Among 9 crystals that contain calcium, we look for one whose elastic constant C12 comes to 23.69 GPa, allowing 5.00 GPa either way. We calculate the elastic constant C12 with MACE-MPA-0 in MACE 0.3.16, one crystal at a time. Earlier calculations give us the mean nearest-neighbour distance of every candidate. These values are collected in the following table.

```json
[
  {"candidate": "Ca3Cu3SbAsP (P-6)", "mean nearest-neighbour distance (Å)": 2.7494},
  {"candidate": "CaMgNb2P4 (P4/mmm)", "mean nearest-neighbour distance (Å)": 2.6069},
  {"candidate": "CaZnRh4O8 (F-43m)", "mean nearest-neighbour distance (Å)": 2.0730},
  {"candidate": "CaTa2Pb2 (P4/nmm)", "mean nearest-neighbour distance (Å)": 2.9705},
  {"candidate": "Ca2ZrTiO6 (P4/mmm)", "mean nearest-neighbour distance (Å)": 2.1438},
  {"candidate": "CaSiO3 (cubic perovskite)", "mean nearest-neighbour distance (Å)": 1.9505},
  {"candidate": "CaB6 (Pm-3m)", "mean nearest-neighbour distance (Å)": 1.8549},
  {"candidate": "CaIn (CsCl type)", "mean nearest-neighbour distance (Å)": 3.3502},
  {"candidate": "Ca2Cr2O5 (P4/mmm)", "mean nearest-neighbour distance (Å)": 2.0882}
]
```

Earlier results for crystals that contain calcium show that those with a larger mean nearest-neighbour distance mostly have a lower elastic constant C12. We can use this to guide our choice among the candidates. We begin the search with Ca2Cr2O5. The result is 174.74 GPa. To bring the value down, a crystal with a larger mean nearest-neighbour distance is needed. CaIn, with a mean nearest-neighbour distance of 3.3502 Å, gives 22.63 GPa. That is within the tolerance, which means we have found the crystal we wanted.